**Pressure as a means of setting the mean nearest-neighbour distance of ZrMoN2 (P-3m1)**

This study identifies, by calculation, the pressure required for the mean nearest-neighbour distance of ZrMoN2 (P-3m1) to equal 2.207 Å within 0.001 Å. All runs use PBEsol as implemented in VASP. No settings other than 0, 2.5, 5 and 7.5 GPa were included in the calculations.

An initial run at 2.5 GPa yields 2.201 Å. The result to date is too low. It is established that pressure usually brings the atoms closer together, so the search continues with 0 GPa, for which a value of 2.207 Å is obtained. As this matches 2.207 Å within the tolerance, the procedure is complete after two runs.